**Locating a desired electronic permittivity among crystals that contain bromine**

Here the aim was an electronic permittivity of 2.85, within 0.06, among 10 crystals that contain bromine. Each candidate was calculated in turn at the PBE level in VASP. For each candidate, the table below lists the band gap from earlier calculations.

```
candidate  structure  band gap (eV)
KBr        rock salt           4.31
BaHBr         P4/nmm           3.21
Rb2TeBr6       Fm-3m           2.05
Cs3BrCl2       P-6m2           4.36
Sr2BrN          R-3m           1.83
Li2BrCl         R-3m           5.02
Sr2H2BrCl       P4mm           4.07
Rb3BrCl2       P-6m2           4.23
CsCdBr3     P6_3/mmc           2.90
K3BrCl2         Immm           4.62
```

The choice of the next candidate was based on earlier results for crystals that contain bromine, in which a larger band gap mostly accompanies a lower electronic permittivity.

The first candidate, Rb3BrCl2, gives an electronic permittivity of 2.35.

Next, BaHBr was chosen for its smaller band gap of 3.21 eV, since the previous value was too low. It yields 3.90.

Assuming a linear relation between the last two points, the target corresponds to a band gap of roughly 3.90 eV. Among the candidates left, Sr2H2BrCl is closest at 4.07 eV, and it yields 3.66.

With the results in hand and the search rule applied, the wanted crystal is expected to have a band gap between 4.07 eV and 4.23 eV. Among the candidates not yet tried, none lies in that range, and the search therefore ends here. The closest value was found for Rb3BrCl2, namely 2.35.